## Selection by maximum atomic spin moment within crystals of space group P4/mmm that contain iridium

Among 8 crystals of space group P4/mmm that contain iridium, a crystal is sought whose maximum atomic spin moment lies within 0.060 μB of 0.631 μB. The maximum atomic spin moment is obtained candidate by candidate from r2SCAN calculations in VASP 6.6.1. All calculations start from structures that had previously been relaxed with PBEsol.

The candidates and their densities of states near the Fermi level, as known from earlier calculations, are summarised below.

| candidate | DOS within 0.2 eV of the Fermi level (states/eV per atom) |
|---|---|
| Al2CoIr | 0.213 |
| Co2NiPt4Ir | 0.707 |
| Co2NiIr | 0.984 |
| Al4Co2NiIr | 0.323 |
| AlFe2Ir | 0.697 |
| Sr2IrSnO6 | 0.219 |
| Al4CoNiIr2 | 0.333 |
| Co2IrMo | 0.685 |

For crystals of space group P4/mmm that contain iridium, a higher density of states near the Fermi level has mostly been accompanied by a larger maximum atomic spin moment in earlier results. This relation is used to direct the search. The search started from Co2NiPt4Ir, for which the calculated maximum atomic spin moment is 2.119 μB. The last result is too high, so a crystal with a lower density of states near the Fermi level was taken next: Al2CoIr, with a density of states near the Fermi level of 0.213 states/eV per atom. It gave 0.615 μB. This crystal is therefore the one sought, and the search is concluded after two runs.